This search seeks the strain along [001] under uniaxial stress for which W2SeS3 (Pmm2) has a mean nearest-neighbour distance of 2.4273 Å, with a tolerance of 0.0004 Å. Each run is a PBE+D3(BJ) calculation performed in the unnamed plane-wave code. Calculations are available only at the following settings: -1, 0, +1 and +2 %.

The initial setting is -1 %. This gives 2.4218 Å.

So far the value is too low. It is known that stretching a crystal usually moves its atoms apart. The search therefore moves to +1 %, and the result is 2.4296 Å.

According to a linear estimate based on the last two runs, the target should be met at about +0.4 %. At 0 %, the nearest setting that can be used, the result is 2.4273 Å.

This value satisfies the tolerance, and the search therefore ends.